### Biaxial strain in the (010) plane needed for a chosen volume per atom in NiPdGe2 (P2_1/m)

We look for the biaxial strain in the (010) plane at which NiPdGe2 (P2_1/m) has a volume per atom of 15.333 Å³, within 0.020 Å³. The runs use PBE in VASP. The search is limited to 0, +1.5, +3 and +4.5 %. Runs at other settings are not possible.

At +1.5 %, the first run gives 15.283 Å³. Because stretching a crystal usually gives it more volume, a result that is too low calls for a move toward +3 %. That run gives 15.386 Å³. No setting meets the target. +1.5 % and +3 % are neighbours, and the target of 15.333 Å³ lies between their results. Neither is within the tolerance. The closest is +1.5 %, with 15.283 Å³. A straight line between the two reaches 15.333 Å³ at about +2.2 %.